Search over biaxial strain in the (0001) plane for a target volume per atom in VBO3 (R-3c)

We search for the biaxial strain in the (0001) plane at which the volume per atom of VBO3 (R-3c) reaches 9.360 Å³ within 0.010 Å³, using MACE-MPA-0 calculations in MACE. The available settings are limited to -1, -0.5, 0, +0.5 and +1 %.

The search begins at −1 %, which gives 9.259 Å³. The current value is too low. Since stretching a crystal usually gives it more volume, the next run uses 0 % and gives 9.360 Å³. The search therefore ends after two runs, since the result falls within the tolerance.